We have 11 crystals that contain indium. We want one with a formation energy of -0.2830 eV/atom, give or take 0.0200 eV/atom. Each candidate is calculated in turn with r2SCAN in VASP.

The volume per atom of every candidate is known from earlier calculations. Here they are.

| candidate | structure | volume per atom (Å³) |
|---|---|---|
| GaInSe2 | R3m | 24.961 |
| In4SbP3 | P-43m | 27.929 |
| In8CdHgSb8Se2 | Cm | 34.219 |
| In2Se3 | R-3c | 25.882 |
| AlGaIn2Sb4 | P-4m2 | 32.084 |
| Al2Ga2InSb5 | Cm | 30.325 |
| AlIn3As3N | P3m1 | 23.590 |
| Na3YIn2S6 | C2/m | 21.531 |
| Ga3In2As5 | Imm2 | 24.928 |
| In2Ge | antifluorite | 26.544 |
| ScIn3N4 | P-43m | 15.361 |

The trend holds within crystals that contain indium. Earlier results link a larger volume per atom to a higher formation energy in most cases. So the volume per atom guides the choice. We calculate AlGaIn2Sb4 first. Its formation energy is -0.2285 eV/atom. The result is too high. Al2Ga2InSb5 has a smaller volume per atom, namely 30.325 Å³. It comes out at -0.2360 eV/atom. Linear estimate from the last two results: volume per atom about 19.302 Å³. Closest remaining candidate Na3YIn2S6 (21.531 Å³) gives -1.4432 eV/atom. Drawing a straight line through the last two results gives about 29.983 Å³ for the volume per atom. Of those left, In4SbP3 (27.929 Å³) is nearest: -0.2944 eV/atom. That crystal meets the target of -0.2830 eV/atom. The search ends after four runs.